The target is a volume per atom of 12.285 Å³ for SnO2 (rutile), within 0.020 Å³, and the setting to find is the biaxial strain in the (001) plane. The runs used PBEsol in GPAW. Settings other than -1, 0, +1 and +2 % cannot be run.

Starting at +2 % gives 12.441 Å³. The value so far is too high. Since stretching a crystal usually gives it more volume, the next run was 0 %, which gave 12.115 Å³. The linear estimate from the last two runs is about +1.0 %. The closest setting available is +1 %, giving 12.275 Å³. That is within the tolerance of the target, so the search ends here.

Below is each run mentioned so far, in the sequence in which it was carried out.

```
strain (%)	volume per atom (Å³)
2	12.441
0	12.115
1	12.275
```